### Looking for a target degree of spin polarisation near the Fermi level among crystals of space group Pmm2

Which of these 10 crystals of space group Pmm2 reaches a degree of spin polarisation near the Fermi level of 52 % (within 3 %)? We check one candidate after another with LDA calculations in SIESTA 5.4.2. Here is the volume per atom of each candidate, taken from earlier calculations.

| candidate | volume per atom (Å³) |
|---|---|
| KTiSeO | 22.319 |
| InCo3Au3Sn | 16.316 |
| InNi3Au3Sn | 16.127 |
| Fe2NiPt | 11.807 |
| RbTiSeO | 23.771 |
| MnFePdPt | 13.192 |
| Ni3Pd | 11.252 |
| Co5Re3 | 11.692 |
| MgCrPBr | 23.586 |
| Co3Pd | 11.233 |

To choose among the candidates, we lean on earlier results for crystals of space group Pmm2. In those, a larger volume per atom mostly came with a higher degree of spin polarisation near the Fermi level.

The first candidate, KTiSeO, gives 89 %. That is too high. The next candidate, InNi3Au3Sn, has a smaller volume per atom (16.127 Å³) and gives 16 %. That is too low, so we pick a crystal with a larger volume per atom next: InCo3Au3Sn, whose volume per atom is 16.316 Å³. It gives 53 %. This is close enough to the target of 52 %, so the search ends with this crystal after three runs.